We search 13 crystals of two elements for a Sommerfeld coefficient of 2.974 mJ/(K²·mol of atoms) within 0.100 mJ/(K²·mol of atoms), running PBEsol+DMFT in w2dynamics on one candidate after another. A prior r2SCAN+D3(BJ) relaxation fixes the structures used here. The calculations assume a paramagnet at 600 K. Earlier calculations give the maximum instantaneous d-shell moment of each candidate, as listed below.

| candidate | structure | max. instantaneous moment of a d shell (μB) |
|---|---|---|
| TiS2 | Pa-3 | 1.439 |
| VSe2 | R3m | 1.923 |
| TiSe2 | P6_3/mmc | 1.468 |
| TiTe2 | CdI2 type | 1.547 |
| VSe2 | P6_3/mmc | 1.871 |
| NbO2 | Cm | 1.476 |
| NbTe2 | R3m | 1.760 |
| PdSe2 | Pnnm | 0.890 |
| TiTe2 | P6_3/mmc | 1.524 |
| RuS4 | C2/c | 1.529 |
| PdS2 | CdI2 type | 1.013 |
| VS2 | P6_3/mmc | 1.806 |
| PdSe2 | CdI2 type | 0.952 |

Earlier results show a trend within crystals of two elements. A larger maximum instantaneous d-shell moment mostly comes with a larger Sommerfeld coefficient, which points to the next candidate. The first candidate is RuS4, with a Sommerfeld coefficient of 1.298 mJ/(K²·mol of atoms). To raise the value, we pick a crystal with a larger maximum instantaneous d-shell moment, VSe2 (R3m) at 1.923 μB. It gives 4.315 mJ/(K²·mol of atoms). The straight line through the two latest results hits the target near a maximum instantaneous d-shell moment of 1.748 μB. NbTe2, at 1.760 μB, is the nearest remaining choice and returns 3.024 mJ/(K²·mol of atoms). This crystal fits the target of 2.974 mJ/(K²·mol of atoms), and the search stops here.